The biaxial strain in the (001) plane at which the effective electron mass of SiSe2 (Ibam) reaches 0.741 mₑ, within 0.006 mₑ, was sought by calculations at the r2SCAN+D3(BJ) level with VASP 6.6.1. The accessible settings are restricted to -1.5, -0.75, 0, +0.75 and +1.5 %, and no runs are possible at any other value.

At 0 %, a value of 0.675 mₑ was obtained in the first run. With the value below the target and only one run available, a second point was required. At +1.5 %, 0.738 mₑ was obtained. The tolerance is met, and the search is concluded with two runs in total.